## Which of the crystals of space group P3m1 that contain sulfur has the wanted transverse speed of sound?

Here the question is which of 10 crystals of space group P3m1 that contain sulfur reaches a transverse speed of sound of 3.0 km/s, give or take 0.1 km/s. The transverse speed of sound is computed for one candidate at a time, with PBEsol in VASP.

From earlier calculations we already know the volume per atom of every candidate, as the following table shows.

```
candidate   volume per atom (Å³)
Mg3CdTeS3                   25.5
ZnCd5Se3S3                  25.5
LaYS3                       24.0
Be3CdSeS3                   17.2
Zn4Se3S                     21.6
Zn3CdTeS3                   22.7
Hg3Te2S                     31.5
Cd5HgSe3S3                  26.6
LiAlS2                      19.5
Zn2BeSeS2                   18.6
```

For crystals of space group P3m1 that contain sulfur, earlier results suggest that the transverse speed of sound is mostly lower where the volume per atom is larger. We use this as a guide. The search begins with ZnCd5Se3S3, for which the transverse speed of sound is 1.8 km/s. This is too low, so we move to a crystal with a smaller volume per atom: Be3CdSeS3, with 17.2 Å³. It gives 3.3 km/s. We next take Zn2BeSeS2, whose volume per atom of 18.6 Å³ is closest to the linear estimate of 18.9 Å³ from the last two results. It gives 3.0 km/s. The result is within the tolerance, so this is the crystal we were looking for.